## A target volume per atom among crystals that contain zinc

The runs below search 12 crystals that contain zinc for one with a volume per atom of 12.0 Å³, within 0.8 Å³. Candidates are taken in turn, and each is calculated with PBEsol in VASP 6.6.1. Before any calculation of the target property, the mean atomic mass of every candidate was already available, as listed below.

| candidate | structure | mean atomic mass (u) |
|---|---|---|
| SrZrZn6Ge3 | P-6 | 72 |
| ZnCdHg2Te4 | Cm | 136 |
| Zn3HgS4 | P3m1 | 66 |
| Zn3CdHgS5 | R3m | 67 |
| ZnSiBi2 | I-42d | 128 |
| MgZn3O4 | Pm-3m | 36 |
| TiZnN2 | I-42d | 35 |
| Na4ZnAsP | R3m | 38 |
| ZnCdHgTe3 | Cm | 127 |
| Zn4HgSe2S3 | Cm | 72 |
| Mg6Zn2Te7Se | Imm2 | 78 |
| ZnSO4 | I-4 | 27 |

For crystals that contain zinc, earlier results show that the mean atomic mass and the volume per atom mostly rise together, with a higher mean atomic mass usually meaning a larger volume per atom. This pattern guided which candidates were tried.

The first candidate is Zn3CdHgS5, which gives 21.5 Å³. The result is too high. A crystal with a lower mean atomic mass is chosen next, namely TiZnN2, with 35 u, and the calculation gives 11.8 Å³. This crystal is therefore the one the search was looking for, found after two runs.